Among crystals of space group P3m1, one with the right elastic constant C11

The goal is a crystal with an elastic constant C11 of 220.3 GPa, within 2.0 GPa, from a pool of 11 crystals of space group P3m1. Calculations with PET-OMat-S+D3(BJ), run in UPET, check the candidates one by one. From earlier calculations, the volume per atom of each candidate is already known:

| candidate | volume per atom (Å³) |
|---|---|
| ZnCdSe2 | 25.60 |
| Al8Te4Se3S | 26.95 |
| MgSnN2 | 14.08 |
| ScInSe3 | 26.14 |
| HfGeSn3Se5S5 | 23.21 |
| ZnHg2SeS2 | 24.75 |
| ZrPI | 26.67 |
| ZrHf2Se2S4 | 22.49 |
| Ga5InP6 | 21.07 |
| Al2GaSb2P | 25.83 |
| Sn3Se5S | 25.07 |

The search is guided by earlier results for crystals of space group P3m1, in which a larger volume per atom usually came with a lower elastic constant C11.

1. Calculated first, Al8Te4Se3S yields an elastic constant C11 of 80.2 GPa.
2. The result lies below the target. We move to a crystal with a smaller volume per atom, Ga5InP6 (21.07 Å³), and get 137.1 GPa.
3. Since the result is too low, the search turns to MgSnN2, whose volume per atom is smaller at 14.08 Å³. Its result is 221.5 GPa.

The value lies within the tolerance, which makes this crystal the answer to the search.